The band gap of Ga2SeS (P-6m2) was calculated with GPAW 26.7.0 at the GLLB-SC level for several values of the biaxial strain in the (0001) plane, until a value of 2.468 eV was reached within 0.030 eV. Prior to these calculations, all structures were relaxed at the r2SCAN+rVV10 level. The available settings are restricted to -3.6, -2.4, -1.2 and 0 %.

The first calculation, performed at −2.4 %, yielded 2.669 eV. A second run at −1.2 % was made to determine the direction, since the first value was too high. It yielded 2.487 eV. This meets the target: at −1.2 %, a value of 2.487 eV is obtained, close to 2.468 eV, after two runs.